We ask which of 9 crystals that contain tellurium has an elastic constant C12 of 30 GPa, within 1 GPa. The elastic constant C12 is calculated with SG4 in VASP 6.6.1, one candidate at a time.

Earlier calculations provide the volume per atom for all of the candidates, summarised in the table that follows.

| candidate | structure | volume per atom (Å³) |
|---|---|---|
| InCdAsTe | R3m | 31.01 |
| Ga2TeS2 | I4_1md | 24.91 |
| TeO3 | R-3c | 11.69 |
| Hg3PbTe4 | P-43m | 37.54 |
| In4GeSb2Te | I-42m | 33.35 |
| Ga2TeSe2 | I4_1md | 27.94 |
| Zn2GaAgTe4 | I-42m | 28.77 |
| GaAgHg2Te4 | I-42m | 32.08 |
| Ga3CuP2Te2 | P-4m2 | 23.11 |

Among crystals that contain tellurium, a larger volume per atom has mostly gone together with a higher elastic constant C12 in earlier results, and the search makes use of this.

A first calculation on Zn2GaAgTe4 yields 41 GPa. As the value is too high, the next candidate should have a smaller volume per atom. For Ga2TeS2, with 24.91 Å³, the calculation gives 12 GPa. A linear estimate from the last two results suggests a volume per atom near 27.31 Å³. The closest remaining candidate is Ga2TeSe2, with 27.94 Å³, which yields 12 GPa. The search can be summarised briefly. Its guiding rule and the values found so far indicate a volume per atom between 27.94 Å³ and 28.77 Å³ for the wanted crystal. No candidate left to try has a value in that window, and so the search concludes without a result. Across the three runs, the value nearest the mark was 41 GPa, obtained for Zn2GaAgTe4.